**The minimum direct gap of crystals of three elements and the choice of a candidate**

Which of 11 crystals of three elements has a minimum direct gap of 3.43 eV, within 0.20 eV? The minimum direct gap is calculated with HSE06 in the unnamed code, one candidate at a time. The structures used were those relaxed previously with PBE, a separate method. The following table lists the mean atomic mass of each candidate, which is already known.

```
candidate,structure,mean atomic mass (u)
Rb2SnF6,P-3m1,45
Na3VO4,I-42m,23
SnPb4S5,I4/mmm,111
MgZnO2,P-4m2,30
In3B2N5,R3m,44
Na3BiO4,I-42m,43
Ti3Si3N8,P-6,24
HfSnS4,Imma,71
SnTeO5,Pnma,47
AlInO3,P6_3/mmc,38
Mg3ZnO4,P2/m,25
```

Among crystals of three elements, a higher mean atomic mass has in earlier results mostly gone with a smaller minimum direct gap. The search makes use of this.

The first candidate is Na3VO4, whose minimum direct gap comes out as 5.62 eV.

The value lies above the target. The next candidate has a higher mean atomic mass: SnTeO5, at 47 u, which gives 0.81 eV.

As the value is below the target, Ti3Si3N8 is tried next, having a lower mean atomic mass (24 u). It yields 3.33 eV.

This crystal is the one sought, and the search ends here.